# Matching a set minimum optical phonon frequency within crystals of space group I-4m2

Target: a minimum optical phonon frequency of 82.18 cm⁻¹, give or take 0.90 cm⁻¹. Candidates: 9 crystals of space group I-4m2. Method: GFN1-xTB in tblite, one crystal per run.

The table lists the known mean atomic mass of each candidate.

| candidate | mean atomic mass (u) |
|---|---|
| Si2Ge | 42.93 |
| Ge4C | 60.51 |
| AlGa2In2P5 | 55.09 |
| Si5Sn | 43.19 |
| Al3Ga2As5 | 59.50 |
| Al2In3P5 | 55.33 |
| Si3GeSn2 | 65.72 |
| Si4GeSn | 50.61 |
| Be4CdTe5 | 78.65 |

Earlier results on crystals of space group I-4m2 link the two properties. Where the mean atomic mass is higher, the minimum optical phonon frequency is mostly lower, and this guides which candidate to try. We start with Ge4C, which gives 45.02 cm⁻¹. Below target. Next is Si2Ge, with a lower mean atomic mass of 42.93 u. Result: 82.07 cm⁻¹. That settles it. This crystal is the one looked for.